Search over thickness of a film with (101) faces for a chosen density of states near the Fermi level of FeNi (P4/mmm)

The aim was to find the thickness of a film with (101) faces at which the density of states near the Fermi level of FeNi (P4/mmm) reached 0.89 states/eV per atom, within 0.02 states/eV per atom. Calculations with PBEsol in SIESTA 5.4.2 were used. The geometries came from an earlier relaxation with PBE. Runs were possible only at 4.1, 8.2, 12.3 and 16.5 Å.

The first run, at 4.1 Å, gave 1.14 states/eV per atom. An initial value above the target, obtained at the limit of the range, left settings on only one side to try. Next was 8.2 Å: 0.90 states/eV per atom. As this lay within the tolerance, the search stopped here, having used two runs.